# Search among crystals of four elements for a given band gap

Which of these 14 crystals of four elements reaches a band gap of 4.9 eV within 0.2 eV? Running them in turn with r2SCAN in VASP. Relaxation was done separately, with PBEsol.

Mean atomic mass for all candidates, known beforehand:

```
candidate    structure  mean atomic mass (u)
AlGa3P2N2         P3m1                  40.8
KTi2BiO6         I-42m                  44.0
Al3Ga2In3N8         Cm                  42.3
KLaSn2O6        P4/mmm                  51.1
Ba2TaBiO6          R-3                  76.1
Mg2TiSnO6           R3                  31.1
K2YTe2F           Cmmm                  73.5
NaTlGeF6         F-43m                  46.0
CoPt3Si3Ge          Pm                 100.1
LaYAl2O6         I-42m                  37.8
LiZnPO4            I-4                  23.9
TaSiSnC           Pmm2                  84.9
Bi2Sb2Te5Se         Cm                 137.8
CaCd2C3N6         C2/m                  32.1
```

Earlier results on crystals of four elements: as the mean atomic mass rises, the band gap mostly falls. A higher mean atomic mass usually means a smaller band gap. This guides which candidate to try.

1. KLaSn2O6 first. Result: 2.3 eV.
2. Too low a result points to a lower mean atomic mass, and Mg2TiSnO6, at 31.1 u, is calculated next, yielding 3.7 eV.
3. Under target, so lower mean atomic mass next. Candidate LiZnPO4, mean atomic mass 23.9 u. Result: 4.9 eV.

This crystal is the one we wanted. Search done after three runs.